The question is which share of S replaced by Se brings the maximum zone-centre vibration frequency of ZnS (wurtzite) to 332 cm⁻¹ within 3 cm⁻¹. I calculate this with PBEsol in the unnamed plane-wave code. Runs were possible only at 0, 16.7, 50, 83.3 and 100 %, so the answer is limited to these settings.

The run at 50 % comes first and gives 318 cm⁻¹. This is below the target, and one run does not show which way to move. A second run at 100 % gives 225 cm⁻¹. The direction was wrong. At 0 %, on the other side, I get 340 cm⁻¹.

The runs at 0 % and 50 % lie on either side of the target, so I go to 16.7 % between them and obtain 333 cm⁻¹. This is within the tolerance, so I stopped after four runs. Interpolating between the runs, I estimate that exactly 332 cm⁻¹ lies at about 18.9 %.

For reference, here are all of these runs in the order in which I carried them out.

```
share replaced (%),max. vibration at Γ (cm⁻¹)
50,318
100,225
0,340
16.7,333
```